The question is which of 9 crystals that contain boron has a band gap of 2.62 eV, within 0.20 eV. The band gap is calculated with PBE in Quantum ESPRESSO, one candidate at a time. All structures were first relaxed with PBEsol and then used for these calculations.

The search can draw on the mean atomic mass, which is known for every candidate:

```
candidate        mean atomic mass (u)
Sc2BN3 (P3m1)                   23.79
BNO4 (I-4)                      14.80
VBS4 (I-4)                      31.67
BP (wurtzite)                   20.89
Al4GaBN6 (Cm)                   22.71
FeNiB2 (Pmc2_1)                 34.04
BP (WC type)                    20.89
HfTaB4 (Immm)                   67.11
CuAgB2H8 (P3m1)                 16.76
```

For crystals that contain boron, earlier results link a higher mean atomic mass with a smaller band gap in most cases, which indicates where to look next.

VBS4 comes first and gives 0.56 eV. A value that is too low calls for a lower mean atomic mass, so CuAgB2H8, whose mean atomic mass is 16.76 u, is calculated next, giving 2.61 eV. This crystal meets the target of 2.62 eV, so the search ends after two runs.